Among 8 crystals that contain aluminium, one with a minimum direct gap of 5.633 eV, within 0.080 eV, is to be found. Candidates are calculated one at a time with HISS in the unnamed code. Structures were relaxed beforehand with r2SCAN, not with the method used here.

The mean atomic mass of each candidate is already known and is listed below.

```
candidate   structure  mean atomic mass (u)
AlIn2P3          P3m1                    58
Al2In2BiP3       Amm2                    73
LuAl2InO6      P4/mmm                    44
Al2CuPSe2       I-4m2                    51
Al7As6P           R3m                    48
BeAl2SiAs4      I-42m                    49
AlIn2As3         P3m1                    80
AlInO3            R32                    38
```

The choice was guided by earlier results for crystals that contain aluminium: where the mean atomic mass is higher, the minimum direct gap is mostly smaller.

For AlIn2P3, taken first, the minimum direct gap is 2.431 eV. Since the last value falls short of the target, a candidate with a lower mean atomic mass is chosen. AlInO3 (38 u) gives 5.664 eV. This crystal matches the target, so the search is stopped. Total: two runs.